We looked for a crystal among 13 crystals that contain molybdenum whose maximum zone-centre phonon frequency without LO shift is 591.1 cm⁻¹, within 30.0 cm⁻¹, calculating one candidate at a time using PBE in SIESTA.

Below, each candidate is listed with its mean nearest-neighbour distance as found in earlier calculations.

```
candidate  structure  mean nearest-neighbour distance (Å)
NbMoCN          P3m1                               2.2111
CrMoN2          Pmm2                               2.0989
Ag3Mo          Fm-3m                               2.8207
CaMoPb2O6      Fm-3m                               2.1653
W2MoO9          Cmmm                               1.9173
MoSi2         I4/mmm                               2.6107
Co2CuMo       P4/mmm                               2.5369
HfMoN2          Pmm2                               2.2238
TiMoS4          Cmmm                               2.3815
NbW2Mo          P2/m                               2.7661
TiMoN2         P-3m1                               2.1512
Rb2MoO4       spinel                               2.1151
Ti3Mo          Fm-3m                               2.7841
```

Earlier data on crystals that contain molybdenum point the way here. Those with a larger mean nearest-neighbour distance mostly show a lower maximum zone-centre phonon frequency without LO shift.

1. The search begins with Co2CuMo, which gives 263.4 cm⁻¹.
2. Since the value is too low, the next candidate should have a smaller mean nearest-neighbour distance. That is TiMoN2, at 2.1512 Å, and it yields 592.8 cm⁻¹.

That matches the target of 591.1 cm⁻¹, and the search ends with this crystal.